# Searching among crystals that contain aluminium for a chosen mean nearest-neighbour distance

The aim of this search is to find which of 12 crystals that contain aluminium has a mean nearest-neighbour distance of 2.547 Å, within 0.020 Å. The mean nearest-neighbour distance is calculated with r2SCAN in the unnamed plane-wave code for one candidate at a time.

Each candidate's mean atomic mass is known from the outset and is listed below.

```
candidate     structure  mean atomic mass (u)
ZrAl2PbO6           R32                    45
LaAlGe           I4_1md                    80
Al3NiCuPt          P4mm                    66
Al2B4Sb2AsP3         Cm                    42
Al3InSb4           Pmm2                    85
Sc3AlN4           Pm-3m                    27
Al5As2PN2           R3m                    34
Al2W               Cmmm                    79
Zr3Al3C5       P6_3/mmc                    38
YScAlN3            Imm2                    34
Al5Fe3           P4/mmm                    38
CrAl10W            P312                    42
```

The choice was guided by a trend seen in earlier results for crystals that contain aluminium, namely that a higher mean atomic mass mostly comes with a larger mean nearest-neighbour distance.

Starting with LaAlGe, the calculated mean nearest-neighbour distance is 2.740 Å. With the result too high, Al2W is chosen next for its lower mean atomic mass of 79 u. It gives 2.669 Å. As this is above the target, the next candidate is Al3NiCuPt, whose mean atomic mass of 66 u is lower. Its calculation yields 2.545 Å. This crystal therefore meets the target of 2.547 Å, and no further candidates need to be examined.